### Finding the biaxial strain in the (10-10) plane that gives HfTiN2 (P-6m2) a set Fermi velocity

We want the biaxial strain in the (10-10) plane at which the Fermi velocity of HfTiN2 (P-6m2) reaches 2.879 ×10⁵ m/s, within 0.004 ×10⁵ m/s. PBEsol calculations in GPAW answer this. We restrict the search to the settings we can compute, which are -3, -2, -1 and 0 %.

We start at 0 %. The result is 2.903 ×10⁵ m/s. The first run used a setting at one end of the range and gave a value that is too high. Only settings on one side remain. The next run therefore uses -1 %, which gives 2.882 ×10⁵ m/s. This is close enough. We end the search here.